The task is to find the biaxial strain in the (0001) plane that gives ZnCd2SeS2 (P3m1) a volume per atom of 24.454 Å³ within 0.030 Å³. Each run is a PBEsol calculation in GPAW. The set of possible settings is fixed: 0, +0.75, +1.5 and +2.25 %.

A first calculation at 0 % returns 23.814 Å³. So far the value is too low. The next setting follows from the fact that stretching a crystal usually gives it more volume, which points to +0.75 %. Its result is 24.028 Å³.

The straight line through the two most recent points crosses the target at about +2.24 %. Running at +2.25 %, the nearest option, gives 24.459 Å³. With this result inside the tolerance, the search is complete after three runs.